**Finding the strain along [0001] under uniaxial stress at which Al2InSb3 (P3m1) reaches a target minimum direct gap**

Here the strain along [0001] under uniaxial stress is varied until the minimum direct gap of Al2InSb3 (P3m1) comes to 1.286 eV, allowing 0.006 eV either way. Each run is an HSE06@PBE calculation in GPAW 26.7.0. For the structures themselves, a relaxation with PBEsol was done first, and these calculations start from it. The set of settings is fixed at -0.5, 0, +0.5 and +1 %, and runs outside that set are not possible.

At 0 % the result is 1.376 eV.

This is too high. One run does not show which direction to move in, so the second run is at −0.5 %, giving 1.411 eV.

Fitting a straight line to the last two runs gives roughly +1.29 %. Taking the nearest available setting, +1 %, the result is 1.290 eV.

That is within tolerance of the target, so the search stops here.